**A minimum direct gap target and a screen of crystals of space group R3m that contain sulfur**

Among 8 crystals of space group R3m that contain sulfur, which one reaches a minimum direct gap of 0.524 eV, within 0.060 eV? Candidates are calculated one by one with LDA in VASP. For the structures themselves, a prior relaxation with PBEsol was used. The table lists the known mean atomic mass for each candidate.

```
candidate  mean atomic mass (u)
GeSnTeS                      88
ZnSiCS                       34
ZnCdSeS                      72
ScAgS2                       54
Al2CS                        25
Cd5Se2S3                     82
ZnS                          49
Zn5Se2S3                     58
```

Among crystals of space group R3m that contain sulfur, a higher mean atomic mass mostly goes with a smaller minimum direct gap, at least in earlier results. That is a useful guide here. Starting with Al2CS, the result is 1.698 eV. Too high. Moving to a higher mean atomic mass, the next candidate is ScAgS2 at 54 u, giving 1.722 eV. Against expectation, ScAgS2 lands further from the target, which shows that mean atomic mass isn't the only factor. With the last result too high, GeSnTeS follows (mean atomic mass 88 u, which is higher), and it gives 0.196 eV. The last two results, joined by a straight line, reach the target at a mean atomic mass of about 81 u. So next is Cd5Se2S3, with 82 u, giving 0.495 eV. Close enough: this is the crystal that was wanted.